This entry searches 8 films that contain silver for an electron affinity of 3.5 eV within 0.1 eV. Each candidate is calculated in turn with PBEsol in GPAW 26.7.0. Known band gap of the candidates, from earlier calculations:

```
candidate,crystal structure,film,band gap (eV)
AgBiO2(010),C2/m,7.1 Å,1.735
AgBiS2(11-20),R-3m,4.1 Å,2.145
AgAuTe(100),Cmcm,8.8 Å,0.554
Li2AgCl3(010),Immm,5.2 Å,3.099
TaAgO3(11-20),R-3c,8.2 Å,1.814
InCdAgSe3(010),Cm,4.3 Å,1.362
AlAgO2(11-20),R-3m,4.3 Å,1.487
Ag3IBr2(110),I4/mmm,11.6 Å,0.905
```

Earlier results for films that contain silver show that those with a larger band gap mostly have a smaller electron affinity. This trend guides the choice of candidates, and it applies only to films that contain silver.

First candidate: AgAuTe(100), giving 4.3 eV. This is too high, so a crystal with a larger band gap is next: AgBiO2(010), with 1.735 eV. It gives 3.2 eV. By linear estimate from the last two results, the target lies near a band gap of 1.413 eV. The closest remaining candidate, InCdAgSe3(010) at 1.362 eV, gives 4.0 eV. The last two results, joined by a straight line, point to a band gap of about 1.595 eV. Of the remaining crystals, AlAgO2(11-20) (1.487 eV) is nearest, with 3.7 eV. Search ended without a match. The results so far and the search rule place the wanted crystal at a band gap between 1.487 eV and 1.735 eV, but none of the untried candidates falls in that range. The closest result was that of AlAgO2(11-20), at 3.7 eV.